For V (bcc), the pressure is varied until the volume per atom reaches 12.867 Å³ within 0.020 Å³, with each run calculated by PBEsol in VASP. At settings other than 0, 1.5, 3 and 6 GPa, no runs could be done.

Starting at 0 GPa gives a value of 12.950 Å³. Up to this point the value was too high. It is known that pressure lowers the volume per atom, so the search moved to 3 GPa and obtained 12.761 Å³.

A straight line through the last two runs reaches the target at about 1.3 GPa. The nearest available setting is 1.5 GPa, which gives 12.854 Å³. The result lies close enough to 12.867 Å³ to count as a match, and the search stopped here.